For MgZnSe2 (P3m1), we want to find the strain along [1-100] under uniaxial stress at which the volume per atom comes to 25.196 Å³, within 0.010 Å³. We answer this with calculations using PBE in the unnamed plane-wave code. Before we look for an answer, keep in mind that calculations can only be run at a fixed set of settings, namely -1, -0.5, 0, +0.5 and +1 %.

As a starting point we choose −0.5 %, and the calculation gives 25.213 Å³. Let us use what we know from physics. The current value is too high, and stretching a crystal usually gives it more volume. That points us toward −1 %, and the calculation gives 25.165 Å³. Here no available setting gives the target. The neighbouring settings −1 % and −0.5 % give results on either side of 25.196 Å³, yet both fall outside the tolerance. The nearest result comes from −0.5 %, which gives 25.213 Å³. If we draw a straight line between the two results, it meets the target at about −0.68 %.